Which of 13 crystals that contain nitrogen has a band gap of 2.635 eV, within 0.100 eV? The band gap is calculated for one candidate at a time with rSCAN in GPAW. Before these calculations, the structures were relaxed with PBEsol. The mean atomic mass of each candidate is already known and is listed below.

\begin{tabular}{lr}
\hline
candidate & mean atomic mass (u) \\
\hline
NbN (rock salt) & 53.46 \\
AlGa3As2N2 (Pm) & 51.75 \\
ScAlN2 (P3m1) & 24.99 \\
ZrN (rock salt) & 52.62 \\
AlGaInN3 (P3m1) & 42.26 \\
Ge3N4 (Fd-3m) & 39.13 \\
Y2AlInN4 (P3m1) & 46.96 \\
LiSi2N3 (Cmc2\_1) & 17.52 \\
MgSiN2 (R3m) & 20.10 \\
Al2Ga3InN6 (P31m) & 38.50 \\
NaLiN2O6 (R-3) & 15.39 \\
ScInN2 (R3m) & 46.95 \\
AlGa2PN2 (I-4m2) & 37.57 \\
\hline
\end{tabular}

Earlier results for crystals that contain nitrogen show that those with a higher mean atomic mass mostly have a smaller band gap. This guides the choice of candidate.

The first candidate is LiSi2N3, with a band gap of 5.766 eV.

The result exceeds the target. The next candidate is therefore Ge3N4, whose mean atomic mass is higher at 39.13 u, and it yields 2.621 eV.

The target is met by Ge3N4, at 2.621 eV, after two runs.